Using UPET with PET-OMat-S, I determine at which strain along [100] under uniaxial stress the mean nearest-neighbour distance of TaNbAsP (Imm2) is 2.5754 Å, to within 0.0007 Å. I can run the calculations only at the following settings: -1, 0, +1 and +2 %.

I begin with a run at 0 % and obtain 2.5662 Å. So far the value is too low. It is known that stretching a crystal usually moves its atoms apart. I therefore choose +2 % as the next setting and obtain 2.5758 Å.

This is within the tolerance, so I stop here. An interpolation between the runs puts exactly 2.5754 Å at roughly +1.92 %.